Among 11 crystals that contain molybdenum, the aim is to find one with a transverse speed of sound of 2.968 km/s, within 0.060 km/s. The transverse speed of sound is calculated with MACE-MPA-0 in MACE, one candidate at a time.

The volume per atom of every candidate is known from earlier calculations. The following table collects these values.

| candidate | structure | volume per atom (Å³) |
|---|---|---|
| ZrHfMoN3 | Imm2 | 12.028 |
| CrMoC2 | P4/mmm | 9.433 |
| Al2Mo | P6/mmm | 15.027 |
| FeMo4Se8 | F-43m | 20.576 |
| Hf2Mo3N5 | I4/mmm | 11.085 |
| TaCo2Mo | Cmmm | 13.626 |
| HfMo2N3 | P-6m2 | 10.725 |
| HfMoC | P3m1 | 13.665 |
| Al2RhMo | P4/mmm | 14.021 |
| Nb5Mo3 | P4/mmm | 17.159 |
| TiCo4Mo | R-3m | 12.376 |

Earlier work on crystals that contain molybdenum links the volume per atom to the transverse speed of sound inversely. Where the volume per atom is larger, the transverse speed of sound mostly falls. This guides the selection. First, Nb5Mo3 is examined. Its transverse speed of sound is 2.276 km/s. Too low a value calls for a smaller volume per atom. The candidate TaCo2Mo, with 13.626 Å³, is calculated next and gives 2.542 km/s. The target lies above this value. The next crystal should have a smaller volume per atom, and Hf2Mo3N5, at 11.085 Å³, is chosen. Its result is 2.964 km/s. It meets the target of 2.968 km/s within the tolerance. The search ends after three runs.